For SnS (single layer), we look for the biaxial strain in its plane that gives a film height of 2.87 Å within 0.01 Å, using PBEsol calculations in Quantum ESPRESSO 7.5. The setup permits runs at -0.75, 0, +0.75 and +1.5 %. No intermediate or further settings enter the calculation.

We start at 0 % and obtain 2.83 Å.

Too low. A single run gives no direction, so we add a run at -0.75 %, which yields 2.86 Å.

With this result inside the tolerance around the target of 2.87 Å, the search concludes after two runs.